# Searching among crystals of space group Pm for a target shear modulus

For a set of 8 crystals of space group Pm, the task is to find one with a shear modulus of 20.64 GPa, within 2.00 GPa. Candidates are calculated one by one with MACE-MPA-0 in MACE. Values of mean nearest-neighbour distance from earlier calculations are collected for all candidates in the following table.

```
candidate     mean nearest-neighbour distance (Å)
PdPt5Si5Ge                                   2.44
NiPd2PtGe4                                   2.47
BaSrGa2As2                                   2.83
Cd2Sn2SeS3                                   2.80
ZrHfSi2                                      2.58
Ga10SbAsP8                                   2.40
Co2NiPdSi3Ge                                 2.30
CoNi3SiGe3                                   2.33
```

The choice was guided by earlier results for crystals of space group Pm, among which those with a larger mean nearest-neighbour distance mostly have a lower shear modulus. For the first candidate, Ga10SbAsP8, the result is 38.27 GPa. Since the value is too high, the next candidate is ZrHfSi2, with a larger mean nearest-neighbour distance of 2.58 Å. Its result is 103.46 GPa. Against the rule of thumb, ZrHfSi2 gives a result further from the target. The mean nearest-neighbour distance alone therefore does not decide the outcome, and the search goes on. Since the value is too high, the next candidate is BaSrGa2As2, with a larger mean nearest-neighbour distance of 2.83 Å. Its result is 21.38 GPa. This is within the tolerance, and the search ended after three runs with this crystal.